# Setting the band gap of Sc6InN7 (Immm) through the strain along [010] under uniaxial stress

You want to know what strain along [010] under uniaxial stress brings the band gap of Sc6InN7 (Immm) to 0.17 eV, give or take 0.01 eV. I find out with PBE in Quantum ESPRESSO 7.5. I can run the calculations at -4.5, -3, -1.5 and 0 % and at no other settings.

At -3 %, the first run comes out at 0.27 eV. The value lies above the target. To find the direction, I add a run at -1.5 %, which gives 0.35 eV. The linear estimate from the last two runs puts the target at about -4.9 %. At -4.5 %, the closest setting I can use, the value is 0.18 eV. This meets the target 0.17 eV within the tolerance, so no further runs are needed.